Calculations with HSE06 in VASP are used to locate the pressure at which the band gap of ScAlN2 (R3m) reaches 4.224 eV to within 0.004 eV. Relaxation of the crystal structures had been carried out earlier, with r2SCAN. Runs are limited to 0, 4, 8 and 16 GPa, and no intermediate settings are available.

The first run, at 16 GPa, gives 4.263 eV.

A value that is too high at the outermost setting leaves only one direction for the search. The next run therefore used 8 GPa, and the value obtained was 4.223 eV.

The target value is thus reached within the tolerance, and the search ends at this point.